# Finding a crystal with a given band gap among crystals of space group C2/m

The target is a band gap of 6.237 eV, within 0.200 eV. The candidates are 15 crystals of space group C2/m. Each is calculated in turn with HSEsol in VASP. The crystal structures were relaxed beforehand with PBE.

The following table shows the mean atomic mass for each candidate. These values are known in advance.

| candidate | mean atomic mass (u) |
|---|---|
| Hf6SiSnO16 | 61.4 |
| MgV2O6 | 24.7 |
| ZrSi3O8 | 25.3 |
| Pb6Se5S | 139.2 |
| Ge3SnO8 | 38.7 |
| Si2Sn | 58.3 |
| RbKLa2Te4 | 114.1 |
| RbKLa2Se4 | 89.8 |
| SiGe3O8 | 31.2 |
| Sc3InN4 | 38.2 |
| Co4NiPdPt2O8 | 57.4 |
| HfGe3O8 | 43.7 |
| Al2O3 | 20.4 |
| NaCuO2 | 29.6 |
| Li2ScBiS4 | 49.5 |

The choice rests on earlier results for crystals of space group C2/m. There, a higher mean atomic mass mostly comes with a smaller band gap.

We start with Si2Sn. The result is 0.762 eV. The result lies below the target. So we move to a lower mean atomic mass. Al2O3, with 20.4 u, gives 6.199 eV. This matches the target of 6.237 eV. The crystal sought is found after two runs.